The question was at which biaxial strain in the (0001) plane the in-plane stress of ZrSnO3 (R3m) comes to 2.8 GPa, within 0.3 GPa. I answered it by calculations with PBE+D3(BJ)-ATM in the unnamed plane-wave code. Only the settings -1, -0.5, +0.5 and +1 % can be run, and no values in between.

The starting point was -0.5 %, where the result was -1.3 GPa.

It is known that more stretching needs more tensile stress. As the value was too low, the next run used +0.5 %, and the result was 1.3 GPa.

A linear estimate from the last two runs places the target at about +1.08 %. I ran the nearest available setting, +1 %, and obtained 2.6 GPa.

As this is within the tolerance, no further runs were needed. The search took three runs in total.

Below is a table of all the runs mentioned, kept in their original order.

```
strain (%)  in-plane stress (GPa)
-0.5                         -1.3
0.5                           1.3
1                             2.6
```